Finding the volume per atom that gives Au (bcc) the wanted pressure

We want to find the volume per atom at which Au (bcc) has a pressure of −7.9 GPa, within 0.7 GPa. The runs are done with HSE06 in VASP. Keep in mind that calculations are available only at 17.115, 17.479, 17.528, 17.603, 18.207 and 18.935 Å³, so the answer has to be one of these settings.

We start at 17.479 Å³ and obtain 1.6 GPa. So far the result is too high. Recall that a smaller volume means a higher pressure. Following that, we try 17.603 Å³ next and obtain −0.5 GPa. The linear estimate through the last two runs is about 18.040 Å³. At 18.207 Å³, the nearest setting available, the result is −4.0 GPa. Fitting a straight line to the last two results suggests 18.880 Å³. Rounding to the nearest available setting, we run 18.935 Å³ and get −8.2 GPa. This is within the tolerance, so the search stops here.